**Controlling the minimum direct gap of LiSiNO (Pca2_1) with the thickness of a film with (100) faces**

The question is at which thickness of a film with (100) faces the minimum direct gap of LiSiNO (Pca2_1) reaches 3.53 eV, within 0.01 eV. I answered it with PBE calculations in the unnamed plane-wave code. Only 5.2, 7.9, 10.5 and 13.1 Å are available as settings for the runs.

The first run is at 13.1 Å and gives 3.71 eV.

The first result, taken at the outermost setting, exceeded the target. The search can only move one way from there, so 7.9 Å followed, giving 3.53 eV. That is within the tolerance, so the search stops here.